Among 12 crystals of space group I4mm that contain copper, which has a density of 9.21 g/cm³, within 0.30 g/cm³? To find out, we calculated the density of one candidate at a time with PBEsol in VASP. The table below lists the mean atomic mass of each candidate, which is already known.

```
candidate   mean atomic mass (u)
LaAl3Cu                    56.68
InCu2Au2Sb                126.27
CoNiCu                     60.39
KNa2CuO2                   30.10
RbLi2CuO2                  32.48
SrGdCuO4                   53.20
CuAgAu                    122.80
KLi2CuO2                   24.75
NaLi2CuO2                  22.07
BaZrCuO4                   50.87
InCuAg                     95.41
SrHfCuO4                   56.24
```

In earlier results for crystals of space group I4mm that contain copper, the mean atomic mass and the density mostly rise together, so that a higher mean atomic mass goes with a higher density. We use this to pick candidates.

The search begins with BaZrCuO4. Its density is 6.35 g/cm³.

The value lies below the target. A crystal with a higher mean atomic mass is therefore next: InCuAg, whose mean atomic mass is 95.41 u. It gives 9.61 g/cm³.

Since the result is too high, we moved to a lower mean atomic mass and calculated CoNiCu (60.39 u), obtaining 9.37 g/cm³.

This crystal is the one we were looking for, and the search ends here.